### Determination of the pressure at which AlB3AsN3 (P3m1) attains a specified density

Calculations with GFN1-xTB in tblite are used to establish the pressure that gives AlB3AsN3 (P3m1) a density of 3.56 g/cm³, to within 0.02 g/cm³. Runs are limited to the following settings: 0, 1, 2 and 4 GPa.

Starting at 0 GPa, the calculation yields 3.23 g/cm³. A value that is too low has been obtained up to this point. Given that pressure raises the density, the next run is made at 1 GPa. The result is 3.36 g/cm³. A straight line through the last two runs reaches the target at about 2.5 GPa. The nearest available setting, 2 GPa, gives 3.45 g/cm³. From a straight line through the two latest points, the target is expected at about 3.2 GPa. A run at 4 GPa, the nearest possible setting, gives 3.57 g/cm³. The target of 3.56 g/cm³ is thus reached within the tolerance, and the search ends here.